Which of 10 crystals that contain lithium has a minimum direct gap of 1.841 eV, within 0.100 eV? The minimum direct gap is calculated with LDA in GPAW 26.7.0 for one candidate at a time. For each candidate, earlier calculations give the mean nearest-neighbour distance shown in the table.

| candidate | structure | mean nearest-neighbour distance (Å) |
|---|---|---|
| BaLiP | P-62m | 2.97 |
| Li4IN | R-3m | 2.13 |
| KLiS | P4/nmm | 2.69 |
| LiNbO3 | cubic perovskite | 2.10 |
| Li2CdSnS4 | I-42m | 2.39 |
| Li2Se | antifluorite | 2.54 |
| BaLiP | P-6m2 | 2.78 |
| LiGaTe2 | I-42d | 2.62 |
| LiAlO2 | I4_1/amd | 1.89 |
| RbLiPb2Cl6 | P4/mmm | 2.97 |

For crystals that contain lithium, earlier results indicate that the minimum direct gap is mostly smaller where the mean nearest-neighbour distance is larger. The search uses this as a guide.

For RbLiPb2Cl6, the first candidate, the result is 1.463 eV. Since the result is too low, the next candidate has a smaller mean nearest-neighbour distance. This is BaLiP (P-6m2), at 2.78 Å, and it gives 0.501 eV. Contrary to the rule of thumb, BaLiP (P-6m2) moved the result away from the target. The mean nearest-neighbour distance therefore does not decide everything, and the search continues. With the result below the target, Li2CdSnS4 is chosen for its smaller mean nearest-neighbour distance of 2.39 Å. It gives 1.804 eV. The crystal thus meets the target within the tolerance, and the search ended.